**Tuning the mean nearest-neighbour distance of NbP (WC type) by biaxial strain in the (10-10) plane**

At which biaxial strain in the (10-10) plane the mean nearest-neighbour distance of NbP (WC type) reaches 2.5113 Å, within 0.0020 Å, is determined below by a series of PET-OMAD-S calculations in UPET. The available runs are restricted to the settings -2.25, -1.5, -0.75 and 0 %.

The first run, at 0 %, gives 2.5251 Å.

It is known that stretching a crystal usually moves its atoms apart. With the present value too high, the appropriate next setting is -0.75 %, and it gives 2.5149 Å.

Since the last step did not go far enough, the setting is advanced to -2.25 %, which yields 2.4976 Å.

The target lies between the results at -2.25 % and -0.75 %, so the next run is at -1.5 %, between the two. It gives 2.5060 Å.

No available setting reproduces the target of 2.5113 Å within the tolerance. It lies between the results for the neighbouring settings -1.5 % and -0.75 %, of which -0.75 % is closer, with 2.5149 Å. Linear interpolation between the two gives about -1.05 %.

The runs described above are listed below in the order in which they were performed.

```
strain (%)	mean nearest-neighbour distance (Å)
0	2.5251
-0.75	2.5149
-2.25	2.4976
-1.5	2.5060
```